**Search over pressure for a target mean nearest-neighbour distance of AlBAsN (Pmm2)**

This search looks for the pressure that gives AlBAsN (Pmm2) a mean nearest-neighbour distance of 1.8153 Å ± 0.0020 Å. The runs are made with PBEsol in VASP. Results can be obtained at 0, 4, 8 and 12 GPa only.

The search begins at 12 GPa, which gives 1.7806 Å. So far the value is too low. It is known that pressure usually brings the atoms closer together. This points to 4 GPa as the next setting. The result is 1.8025 Å.

A linear estimate from the last two runs puts the target at about -0.7 GPa. The closest setting on offer is 0 GPa. It gives 1.8154 Å. This is within the tolerance. The search ends.